# Finding a crystal with a chosen maximum zone-centre phonon frequency without LO shift among crystals of four elements

Which of 10 crystals of four elements has a maximum zone-centre phonon frequency without LO shift of 241.9 cm⁻¹, within 20.0 cm⁻¹? We calculate the maximum zone-centre phonon frequency without LO shift one candidate at a time with PBE in VASP. The volume per atom of each candidate is known from earlier calculations and is listed in the following table.

| candidate | structure | volume per atom (Å³) |
|---|---|---|
| TaSi2BiO8 | I-4m2 | 11.8 |
| BaSrHf2O6 | Fm-3m | 14.5 |
| Al3InAs2P2 | Pm | 23.5 |
| NaCaIn3P4 | P-43m | 27.1 |
| Ca2ZrHfO6 | R3m | 14.2 |
| Mg2ZnCdO4 | Pm | 13.4 |
| Sr2ZrTiO6 | Fm-3m | 13.3 |
| Cs2NaYCl6 | Fm-3m | 32.4 |
| Cs2GePbCl6 | P4/mmm | 34.3 |
| TaAg2SbO6 | R-3 | 12.3 |

Since earlier results for crystals of four elements show a larger volume per atom mostly accompanying a lower maximum zone-centre phonon frequency without LO shift, the search among them relied on this tendency.

The first calculation, for TaAg2SbO6, yields 819.4 cm⁻¹. Since the result lies above the target, we turn to a crystal with a larger volume per atom, namely Cs2NaYCl6 (32.4 Å³), which yields 270.6 cm⁻¹. The straight line through the last two points reaches the target at a volume per atom near 33.5 Å³, and Cs2GePbCl6, whose volume per atom of 34.3 Å³ is closest among those left, yields 228.8 cm⁻¹. Since this result lies within the tolerance, the crystal is the one sought, and no further candidates were needed.